## Search over share of Si replaced by Sn for a prescribed bulk modulus of SiGe (zinc blende)

The share of Si replaced by Sn is varied until the bulk modulus of SiGe (zinc blende) equals 52.81 GPa to within 0.90 GPa. Each run is a calculation with PET-OMat-S in UPET. Calculations are available only at the following settings: 0, 25, 50, 75 and 100 %.

At 100 %, the starting point, the calculation returns 43.31 GPa. At the extreme setting used first, the computed value is too low. The remaining settings lie on a single side, and 50 % is taken next. It gives 54.79 GPa. With the target bracketed by 50 % and 100 %, the setting 75 % between them is chosen next. The result is 50.44 GPa. The target of 52.81 GPa lies between the results for 50 % and 75 %, which are neighbouring settings, but neither result is within the tolerance. The closer of the two is 50 %, with 54.79 GPa. Linear interpolation between the two results places the target at about 61 %.